Goal: find the biaxial strain in the (0001) plane at which Mg2Cd3Te5 (R3m) has a volume per atom of 34.22 Å³, give or take 0.05 Å³. Method: PBEsol in VASP 6.6.1. The settings we could run are 0, +0.8, +1.6 and +2.4 %. Nothing in between was computed.

At +2.4 % the result is 34.83 Å³.

Stretching a crystal usually gives it more volume. Given that the value is too high, +1.6 % is the sensible next setting, and it gives 34.51 Å³.

The last two runs, joined by a straight line, hit the target at roughly +0.88 %. +0.8 % is the nearest setting I can use, and it gives 34.20 Å³.

That meets the target of 34.22 Å³ within the tolerance. The search is finished.